For Sr2NbBiO6 (I4/m), a band gap of 1.917 eV is targeted, with a tolerance of 0.007 eV. The pressure is varied, and each setting is calculated with PBEsol in GPAW 26.7.0. Runs could be carried out at 0, 2.5, 5 and 7.5 GPa and at no other setting.

A first calculation is made at 2.5 GPa. It yields 2.009 eV.

The value exceeds the target. A second setting, 7.5 GPa, is tried to see how the result responds. It gives 1.916 eV. The target was 1.917 eV, and this result lies within the tolerance. The search therefore ends.